# Screening crystals of space group R-3m for a given mean nearest-neighbour distance

The aim was to find, among 9 crystals of space group R-3m, a crystal whose mean nearest-neighbour distance is 2.8258 Å to within 0.0300 Å. Each candidate was calculated separately using r2SCAN+D4 in the unnamed code.

Below, the candidates are listed with their mean atomic mass, known in advance.

```
candidate	mean atomic mass (u)
Sb2Se3	96
Bi2Se3	131
NaAlO2	20
Bi2Te2S	141
MgS2	29
GaCuO2	41
NaInS2	50
GaIn3Cd2O8	55
InAgS2	72
```

As a guide, earlier results for crystals of space group R-3m suggest that a higher mean atomic mass usually goes with a larger mean nearest-neighbour distance, and candidates are chosen on that basis.

For the first candidate, Bi2Te2S, the mean nearest-neighbour distance comes out as 3.0191 Å.

The value is too high. Moving to a lower mean atomic mass, the next candidate was Bi2Se3, with 131 u, and it gave 2.8974 Å.

That is too high, so the next candidate should have a lower mean atomic mass: Sb2Se3, at 96 u. It gave 2.8316 Å.

The result agrees with 2.8258 Å, which identifies this crystal as the one sought.